The task in this entry is to find the strain along [110] under uniaxial stress at which the volume per atom of YScN2 (P4/mmm) comes to 13.03 Å³, with a tolerance of 0.01 Å³. I use optB86b-vdW in VASP. Calculations can be done at -0.8, 0, +0.8 and +1.6 % and at no other settings.

The run at +1.6 % comes first and gives 13.16 Å³.

With the value too high at this point, I use the fact that stretching a crystal usually gives it more volume. Accordingly I run +0.8 % next, which gives 13.09 Å³.

Drawing a straight line through the two latest results, I expect the target at roughly +0.11 %. The nearest setting I can use is 0 %. It gives 13.03 Å³.

With this value inside the tolerance, the search is complete after three runs.

Below, in order of execution, are all the runs covered in this entry.

| strain (%) | volume per atom (Å³) |
|---|---|
| 1.6 | 13.16 |
| 0.8 | 13.09 |
| 0 | 13.03 |